Target: a density of 6.4 g/cm³ for GaInSe2 (I4/mcm), within 0.1 g/cm³. Calculations with PBEsol in the unnamed code search over share of Se replaced by Te. Only the settings 0, 25, 50, 75 and 100 % are available for runs.

A first calculation at 0 % yields 5.8 g/cm³. The first run sat at the edge of the settings and fell short. Only one side is left to try. 50 % comes next and yields 6.1 g/cm³.

The last step went the right way but not far enough. At 100 %, further on, the result is 6.4 g/cm³. That meets the target of 6.4 g/cm³ within tolerance. The search stops here, after three runs.